### Biaxial strain in the (001) plane and the minimum direct gap of PbZrO3 (P4mm)

The aim of this series of runs is to find the biaxial strain in the (001) plane at which the minimum direct gap of PbZrO3 (P4mm) reaches 2.516 eV, within 0.009 eV. Each run is a PBEsol calculation in Quantum ESPRESSO. Because runs are possible only at -0.75, 0, +0.75 and +1.5 %, any setting outside this list lies beyond what the data set can address.

The search begins at 0 %, where the result is 2.582 eV. Being too high, this first value calls for a second run to find the direction. At −0.75 % the result is 2.647 eV. A straight line through the last two runs reaches the target at about +0.76 %. The nearest available setting is +0.75 %, and the run there gives 2.522 eV. The result falls within the tolerance around the target 2.516 eV, which ended the search after three runs.

For reference, the following table gives each of these runs in the sequence in which they were performed.

```
strain (%)  minimum direct gap (eV)
0                             2.582
−0.75                         2.647
0.75                          2.522
```